**Adjustment of the maximum atomic spin moment of FeCoSn2 (P6/mmm) by biaxial strain in the (0001) plane**

The aim is to determine the biaxial strain in the (0001) plane for which FeCoSn2 (P6/mmm) attains a maximum atomic spin moment of 2.15 μB, within a tolerance of 0.01 μB. The calculations are carried out in VASP with PBE. Calculations are available only at the following settings: 0, +1.2, +2.4 and +3.6 %.

The search begins at 0 %, where the result is 1.97 μB. At the extreme setting used first, the value was too low. This leaves only the settings on one side to be tried. The run at +1.2 % gives 2.03 μB. From the last two runs, a linear estimate puts the target at about +3.6 %. Of the settings available, +3.6 % lies closest, and there the result is 2.15 μB. The run at +3.6 %, giving 2.15 μB, satisfies the target of 2.15 μB. In all, three runs were made.